We set out to find which strain along [110] under uniaxial stress gives Si2GeSn (P-4m2) a transverse strain of 0.44 %, within 0.04 %, by calculating with PBE in GPAW. Any answer has to come from a short list, since runs are available at -1.6, -0.8, +0.8 and +1.6 % and nowhere in between.

We begin at +0.8 %, which yields -0.22 %.

At this point the value is too low. It is well established that a crystal that is stretched in one direction usually shrinks across it, so -0.8 % is the sensible next step. It gives 0.22 %.

Drawing a straight line through the two most recent results puts the target near -1.60 %. We run at -1.6 %, the closest setting on offer, and get 0.45 %.

That is within the tolerance, so the search stops here.